Using PBE in GPAW, I calculate the effective electron mass of one candidate at a time, looking among 8 crystals of four elements for a value of 0.53 mₑ within 0.02 mₑ. Earlier calculations give the band gap of each candidate:

\begin{tabular}{lr}
\hline
candidate & band gap (eV) \\
\hline
K2Zn3P2Cl2 (Ima2) & 2.15 \\
Ba3ZnP2S (P4/mmm) & 0.36 \\
GaCuSeS (Cc) & 0.30 \\
Zn3CdSe2S2 (Cmm2) & 1.18 \\
ZnHgPbTe3 (P3m1) & 0.57 \\
ZnCdHgS3 (P3m1) & 0.50 \\
NaLaTeSe (R3m) & 1.74 \\
ZrHfTi2O8 (Imm2) & 2.33 \\
\hline
\end{tabular}

Among crystals of four elements, a larger band gap has mostly gone with a larger effective electron mass in earlier results. This guides which candidate I try next.

The search begins with GaCuSeS, with an effective electron mass of 0.07 mₑ. Below the target, so the next candidate should have a larger band gap. Zn3CdSe2S2, at 1.18 eV, gives 0.12 mₑ. The result is below the target. Next is ZrHfTi2O8, whose band gap is larger at 2.33 eV. It gives 1.28 mₑ. A straight line through the last two results puts the target at a band gap of about 1.59 eV. Of those left, NaLaTeSe comes nearest (1.74 eV), and it gives 0.60 mₑ. The search closes without a hit. Aiming at 0.53 mₑ, I expected the wanted band gap to fall between 1.18 eV and 1.74 eV, following the results so far and the search rule. No candidate left untried falls in that range. My closest result was 0.60 mₑ, for NaLaTeSe.